For Al2AsP (R3m), the biaxial strain in the (0001) plane is sought at which the strain normal to the plane equals 0.3 % to within 0.1 %. The strain normal to the plane is calculated with SevenNet-l3i5 using SevenNet. Calculations could be carried out only at the following settings: -1, -0.5, +0.5 and +1 %.

The first run, at +0.5 %, gave -0.3 %. Since the value so far is too low and a crystal that is stretched in a plane usually gets thinner across it, the search continued with -0.5 %. This run gave 0.3 %. This result falls within the accepted tolerance around the target of 0.3 %. No further setting was tested.